### A crystal with a target elastic constant C44 from a set of crystals that contain zinc

Target: an elastic constant C44 of 42 GPa, within 2 GPa, among 11 crystals that contain zinc. Each candidate is calculated in turn with PET-OMat-S in UPET. The table lists the volume per atom of the candidates, taken from earlier calculations.

| candidate | volume per atom (Å³) |
|---|---|
| Zn2TeSe (P-4m2) | 26.5 |
| Zn2CdCuO4 (P3m1) | 13.3 |
| ZnPb2Te2Se (P-3m1) | 29.6 |
| Mg2Zn5Te6S (R3m) | 29.5 |
| Zn5HgTe4Se2 (P3m1) | 28.7 |
| Zn2CdHgTe4 (I-4) | 32.9 |
| ZnAu (CsCl type) | 16.2 |
| MgZnGa2Ge2 (P3m1) | 19.7 |
| Zn2HgS3 (I-4m2) | 22.3 |
| MnZnAlCu (P4mm) | 13.2 |
| Mn2ZnCd (P4/mmm) | 15.5 |

For crystals that contain zinc, earlier results show that a larger volume per atom mostly goes with a lower elastic constant C44, and the choice of candidates follows this. The elastic constant C44 of Zn2TeSe, the first candidate, comes out as 31 GPa. This is too low, so a crystal with a smaller volume per atom is next: MgZnGa2Ge2, at 19.7 Å³. It gives 16 GPa. The rule of thumb fails for MgZnGa2Ge2, whose result moved away from the target. So the volume per atom alone does not determine the outcome. The search continues. Since the value falls short of the target, MnZnAlCu follows, with a smaller volume per atom (13.2 Å³) and a result of 93 GPa. Linear estimation from the last two results suggests a volume per atom near 17.5 Å³. Among the remaining crystals, ZnAu with 16.2 Å³ is closest and gives 43 GPa. This crystal satisfies the target within tolerance and is the one sought.